# Finding the share of C replaced by P that gives TaNbC2 (P-6m2) its target lattice parameter a

The question for TaNbC2 (P-6m2) is at which share of C replaced by P its lattice parameter a reaches 3.9743 Å, within 0.0200 Å. We answer it with PBE calculations in VASP. The settings available for runs are 0, 33.3, 50, 83.3 and 100 %, and only those.

We start at 0 % and get 3.7099 Å. Run one was already at the end of the range, and the value was too low. That leaves one direction to go, so the next run used 33.3 %. Result: 3.9186 Å.

From the last two runs, a linear estimate lands at about 42 %. The closest setting we can use is 50 %. Result: 4.0362 Å. Neither 33.3 % nor 50 % gets within the tolerance, although the target of 3.9743 Å lies between their results. The closer of the two is 33.3 % (3.9186 Å). Drawing a straight line between them, the target would be reached at roughly 41 %.